Longitudinal speed of sound among crystals that contain nickel

Target: longitudinal speed of sound of 7.013 km/s, tolerance 0.080 km/s, among 14 crystals that contain nickel. Longitudinal speed of sound is computed per candidate, using MACE-MPA-0 in MACE.

Mean nearest-neighbour distance of the candidates, from earlier calculations:

```
candidate       structure  mean nearest-neighbour distance (Å)
MnNiPt               P3m1                                 2.55
FeNi2Pt              P3m1                                 2.55
TiNi5Si2B            Amm2                                 2.22
NiCuRu               I4mm                                 2.54
La2NiSiO6          P4/mmm                                 2.00
Fe4Co3Ni            Im-3m                                 2.47
NiMo3          Cu3Au type                                 2.73
Fe3Co4Ni2Si3        P-3m1                                 2.42
Al8CoNiCu4Pt2        Fmm2                                 2.54
Ni2CuSn              Pmmm                                 2.63
Co3NiSi2               Pm                                 2.31
Fe3Co4Ni5          P4/mmm                                 2.50
MnFeNi6            P4/mmm                                 2.50
MnFe2Co2Ni7         P-4m2                                 2.49
```

For crystals that contain nickel, a larger mean nearest-neighbour distance has mostly gone with a lower longitudinal speed of sound in earlier results. That trend steers the selection. First candidate: Ni2CuSn. Longitudinal speed of sound: 4.935 km/s. The result is below target, so TiNi5Si2B, with a smaller mean nearest-neighbour distance of 2.22 Å, is next. It gives 6.227 km/s. Result too low. Next candidate La2NiSiO6, mean nearest-neighbour distance 2.00 Å, smaller than before. Result 7.017 km/s. This crystal meets the target within tolerance. The search stops here.